At which strain along [11-20] under uniaxial stress does the density of HfS2 (CdI2 type) come to 6.05 g/cm³, within 0.01 g/cm³? Calculations with r2SCAN+D3(BJ) in VASP answer the question. Runs exist only at the following settings: -0.75, 0, +0.75 and +1.5 %.

We start at +1.5 % and obtain 6.00 g/cm³. The value so far is too low. Since stretching a crystal usually lowers its density, the search moves to 0 %, which gives 6.05 g/cm³. The target, 6.05 g/cm³, is reached within the tolerance, and the search stops.